## Electron affinity of SiGe3 (P3m1) as a function of thickness of a hydrogen-capped film with (11-20) faces

PBEsol calculations in VASP locate the thickness of a hydrogen-capped film with (11-20) faces that gives SiGe3 (P3m1) an electron affinity of 3.52 eV, within 0.02 eV. We can run calculations only at 5.9, 7.9, 9.9 and 11.9 Å.

The first run, at 9.9 Å, gives 3.43 eV.

That is too low, and one run does not show which way to go, so the second run uses 5.9 Å. It gives 3.08 eV.

The last step goes the wrong way, so the next run moves to the other side, 11.9 Å. It gives 3.53 eV.

This is close enough to 3.52 eV to meet the tolerance, so no further runs follow.